## The biaxial strain in the (110) plane at which Rh (fcc) reaches a target in-plane stress

The task: find the biaxial strain in the (110) plane at which Rh (fcc) has an in-plane stress of -13.27 GPa, to within 1.00 GPa. We compute with r2SCAN in VASP. Runs are possible at -2, -1, +1 and +2 %, and at no other setting.

We start at +1 % and obtain 5.72 GPa.

We know that more stretching needs more tensile stress. With the current value too high, this points to -1 %, which yields -6.18 GPa.

The linear estimate from the last two runs points to about -2.2 %. We run at -2 %, the closest available setting, and obtain -12.75 GPa.

We accept this result, since it falls within the tolerance around the target -13.27 GPa. The search ends after three runs.